For CaLiAlAg (F-43m), we need the pressure at which its volume per atom comes to 18.375 Å³ within 0.200 Å³. We find it with PBE runs in GPAW. The available settings are 0, 2.5, 5, 7.5 and 10 GPa, and runs are limited to these.

We start at 0 GPa and obtain 20.279 Å³. It is known that pressure lowers the volume per atom. As the current value is too high, the search moves to 5 GPa and obtains 18.415 Å³. Target reached: 5 GPa gives 18.415 Å³, using two runs in total.